BaO2 (I4/mmm): finding the right strain along [001] under uniaxial stress for a target mean nearest-neighbour distance

Here's the question. At what strain along [001] under uniaxial stress does the mean nearest-neighbour distance of BaO2 (I4/mmm) reach 1.839 Å, within 0.002 Å? We answer it with PBEsol calculations in VASP. The choices are -3, -2, -1 and 0 %. Those are the only settings we can run.

Let's begin at 0 %. We get 1.864 Å.

Right now we are too high. Here is the physics: stretching a crystal usually moves its atoms apart. That points to -2 %. The result is 1.839 Å.

That is close enough to 1.839 Å. The search is done after two runs.